Searching crystals of space group Pnma for a given band gap

This search goes through 16 crystals of space group Pnma for a band gap of 7.04 eV, within 0.20 eV. HSE06@PBE calculations in GPAW treat one candidate at a time. The crystal structures were relaxed beforehand with PBE. The mean atomic mass of each candidate is already known:

| candidate | mean atomic mass (u) |
|---|---|
| LiTaO3 | 47.18 |
| PbF2 | 81.73 |
| Li3NO4 | 12.35 |
| HfSO5 | 41.51 |
| CaH2 | 14.03 |
| YAlO3 | 32.78 |
| PbZrO3 | 69.28 |
| CaSO3 | 24.03 |
| PbSnS3 | 84.42 |
| CaZrO3 | 35.86 |
| Bi2Se3 | 130.97 |
| InBiO3 | 74.36 |
| WPb2O5 | 84.78 |
| PbCO3 | 53.44 |
| ZrPbS3 | 78.92 |
| NaTaO3 | 50.39 |

In earlier results for crystals of space group Pnma, mean atomic mass and band gap mostly move in opposite directions. A candidate with a higher mean atomic mass is therefore expected to have a smaller band gap. The first candidate is ZrPbS3, with a band gap of 2.34 eV. The last result is too low. A lower mean atomic mass points to Li3NO4 (12.35 u), which gives 7.48 eV. Linear estimate: a mean atomic mass of about 18.05 u. Nearest remaining candidate: CaH2, at 14.03 u. Result: 4.18 eV. The search ends here without a match. Going by the results so far and the search rule, the wanted crystal should have a mean atomic mass between 12.35 u and 14.03 u. None of the untried candidates falls in that range. The closest result was that of Li3NO4, at 7.48 eV.